Calculations with GLLB-SC in GPAW are carried out at several settings of biaxial strain in the (100) plane in order to determine where the effective electron mass of Li2AsPS6 (Cm) reaches 2.35 mₑ, within 0.02 mₑ. The geometries were taken from an earlier relaxation carried out with r2SCAN. Runs can be carried out at 0, +1, +2 and +3 % only.

The first run, at 0 %, gives 2.67 mₑ. At the extreme setting used first, the computed value is too high. The remaining settings lie on a single side, and +1 % is taken next. It gives 2.56 mₑ.

On a linear estimate from the last two runs, the target lies near +2.9 %. The closest setting available is +3 %, and the result there is 2.35 mₑ. The result matches the target within the tolerance, and the workflow stops after three runs.